The task is to find the biaxial strain in the (100) plane at which HfSiCO6 (P1) has a density of 4.860 g/cm³. A deviation of 0.009 g/cm³ is allowed. Each run uses PBEsol in Quantum ESPRESSO 7.5. Only a fixed set of settings is available. These are 0, +1, +2 and +3 %.

The first setting tried is 0 %. It yields 4.923 g/cm³. Our value is too high. It is known that stretching a crystal usually lowers its density. This points to +1 % as the next setting. With +1 %, the value is 4.859 g/cm³. This value is close enough to the target. No further runs are needed. The runs can be interpolated. Exactly 4.860 g/cm³ then corresponds to about +0.98 %.